Searching films with (10-10) faces that contain nitrogen for a wanted minimum direct gap

This search asks which of 11 films with (10-10) faces that contain nitrogen reaches a minimum direct gap of 0.183 eV, within 0.040 eV. We use PBE in VASP and calculate one candidate at a time. We begin with what earlier calculations tell us: the mean nearest-neighbour distance of every candidate, shown in the table below.

```json
[
  {"candidate": "Lu2Sc4Al3N9(10-10)", "crystal structure": "–", "film": "8 Å, Lu at the surface", "mean nearest-neighbour distance (Å)": 2.0339},
  {"candidate": "Zn3Si2GeN6(10-10)", "crystal structure": "P31m", "film": "4.7 Å", "mean nearest-neighbour distance (Å)": 1.7785},
  {"candidate": "Sc2AlN3(10-10)", "crystal structure": "P-3m1", "film": "8.1 Å", "mean nearest-neighbour distance (Å)": 2.0101},
  {"candidate": "InN(10-10)", "crystal structure": "wurtzite", "film": "15.5 Å", "mean nearest-neighbour distance (Å)": 2.1447},
  {"candidate": "Al4InN5(10-10)", "crystal structure": "–", "film": "14 Å, In at the surface", "mean nearest-neighbour distance (Å)": 1.9062},
  {"candidate": "AlGa5N6(10-10)", "crystal structure": "P31m", "film": "4.8 Å", "mean nearest-neighbour distance (Å)": 1.8758},
  {"candidate": "B6As2PN3(10-10)", "crystal structure": "P31m", "film": "13.4 Å", "mean nearest-neighbour distance (Å)": 1.6690},
  {"candidate": "Al2GaB3P3N3(10-10)", "crystal structure": "P31m", "film": "14.3 Å", "mean nearest-neighbour distance (Å)": 1.7422},
  {"candidate": "In2AsN(10-10)", "crystal structure": "–", "film": "8 Å, N at the surface", "mean nearest-neighbour distance (Å)": 2.3667},
  {"candidate": "Sc2InN3(10-10)", "crystal structure": "P-3m1", "film": "11.2 Å", "mean nearest-neighbour distance (Å)": 2.1398},
  {"candidate": "AlN(10-10)", "crystal structure": "–", "film": "14 Å, Al at the surface", "mean nearest-neighbour distance (Å)": 1.8597}
]
```

For films with (10-10) faces that contain nitrogen, earlier results show that the mean nearest-neighbour distance and the minimum direct gap mostly move in opposite directions, so that a larger mean nearest-neighbour distance goes with a smaller minimum direct gap. We used this trend to pick the next candidate. We begin the search with B6As2PN3(10-10) and obtain a minimum direct gap of 0.553 eV. That lies above the target, so we move to Zn3Si2GeN6(10-10), which has a larger mean nearest-neighbour distance of 1.7785 Å. The calculation gives 0.985 eV. The result for Zn3Si2GeN6(10-10) does not fit the rule of thumb, since it lies further from the target than before. More than the mean nearest-neighbour distance must play a part, so we keep searching. We need to bring the value down, so the next crystal should have a larger mean nearest-neighbour distance. We pick Sc2AlN3(10-10) (2.0101 Å) and get 0.844 eV. Since we are above the target, we look for a larger mean nearest-neighbour distance. For InN(10-10) it is 2.1447 Å, and the result is 0.163 eV. With this result the crystal meets the requirement, and the search stops.